The question is this. At what share of Se replaced by Te does the density of states near the Fermi level of GeSn2Se6 (single layer) reach 0.57 states/eV per atom, within 0.01 states/eV per atom? We answer it with PBE calculations in SIESTA. We can only run the calculations at 33.3, 50, 83.3 and 100 %.

We start at 33.3 %. The result is 0.34 states/eV per atom. The first setting was the outermost one available. Its value was too low. So the remaining choices all lie on one side. We try 50 % next and obtain 0.41 states/eV per atom. From the last two runs, a linear estimate gives roughly 88 %. The closest setting we can use is 83.3 %. There the value is 0.57 states/eV per atom. The target is met, so the search finishes.